This experiment searches 14 crystals that contain tin for a minimum direct gap of 3.571 eV, allowing 0.100 eV either way. Each candidate is calculated separately with r2SCAN, using VASP. Structural relaxation was not part of these runs. It had been done before, with PBE. For every candidate, the mean atomic mass is known in advance:

```
candidate            mean atomic mass (u)
CaSn2PbO6 (Pmm2)                    58.07
SnPS3 (P2_1/c)                      49.17
Ti3SnPb2O9 (P4/mmm)                 54.71
SrSn2PbO6 (I-42m)                   62.82
Zr2SiSnO8 (I-4m2)                   38.10
Ba3Ti2SnO9 (P4/mmm)                 51.36
Ca2TiSnO6 (Pmm2)                    34.27
ZrTiSn2O6 (Pmm2)                    47.25
SnPbTeS (R3m)                      121.39
Ge2SnTe3 (Cm)                      107.80
SnPb5Se2S4 (C2/m)                  120.07
BaZrSnPbO6 (F-43m)                  65.05
SnO2 (Pbca)                         50.24
SiGe2SnO8 (Pmmm)                    35.00
```

Among crystals that contain tin, a higher mean atomic mass has mostly gone together with a smaller minimum direct gap in earlier results. The search uses this as a guide.

SnO2 is calculated first, and its minimum direct gap is 1.580 eV.

The value is too low. We move to a lower mean atomic mass and take SiGe2SnO8 (35.00 u), which gives 1.843 eV.

The value is too low, so the search turns to a lower mean atomic mass: Ca2TiSnO6, at 34.27 u, gives 3.640 eV.

With this the search is complete. This crystal meets the target of 3.571 eV within the tolerance.